Using HSE06 in the unnamed code, we searched for the biaxial strain in the (001) plane giving a density of 5.41 g/cm³ for ZnCu2GeSe4 (I-42m), to within 0.01 g/cm³. Runs were possible only at -2, -1, 0, +1 and +2 %.

A first run at 0 % gave 5.45 g/cm³. +1 % came next and gave 5.41 g/cm³. It was chosen because the value had been too high and stretching a crystal usually lowers its density. This was within the tolerance, and the search ended after two runs.